Our question concerns FeCo7 (Fmmm): what biaxial strain in the (010) plane brings its density to 8.891 g/cm³, give or take 0.010 g/cm³? To find out, we run PBE calculations in Quantum ESPRESSO. Keep in mind that runs are available only at -3, -2, -1 and 0 %, so the answer has to be one of these values.

Our first run is at 0 %, and it comes out at 8.820 g/cm³.

Our current result is too low, and we know that stretching a crystal usually lowers its density. This tells us which side of the range to search, and the next run, with -2 %, gives 8.964 g/cm³.

Fitting a straight line through the last two runs, we expect the target at about -1.0 %, so the next run is at -1 %, the nearest possible setting. It gives 8.889 g/cm³.

This lies within the tolerance of the target, so the search ends here.